Out of 11 crystals of two elements, which one has a density of 2.165 g/cm³ (within 0.400 g/cm³)? To find out, we calculated the density for the candidates one after the other, using LAK in VASP. The table below lists the mean atomic mass of each candidate, which we already know.

| candidate | structure | mean atomic mass (u) |
|---|---|---|
| CoNi3 | Cu3Au type | 59 |
| TaW | P4/nmm | 182 |
| VN | zinc blende | 32 |
| LiMg | P-6m2 | 16 |
| NbAs | I4_1md | 84 |
| Zr2Ni | I4/mcm | 80 |
| Cu3Pt | Cu3Au type | 96 |
| GaMo3 | Pm-3n | 89 |
| FeO | rock salt | 36 |
| GaSb | wurtzite | 96 |
| AlRh | CsCl type | 65 |

To pick candidates, we used a trend from earlier results for crystals of two elements. There, a higher mean atomic mass mostly comes with a higher density.

The first candidate is Zr2Ni, and its density comes out as 6.898 g/cm³. This is too high, so next we tried a crystal with a lower mean atomic mass: VN, whose mean atomic mass is 32 u. It gives 4.854 g/cm³. This is higher than we want, so we went to LiMg, whose mean atomic mass of 16 u is lower. We get 1.202 g/cm³. We made three runs in total and did not find the crystal we were after. From what we have seen so far, and following the rule that guided the search, its mean atomic mass should be somewhere between 16 u and 32 u. Unfortunately, no candidate we have not tried yet lies between those two values. The best we managed was 1.202 g/cm³, for LiMg.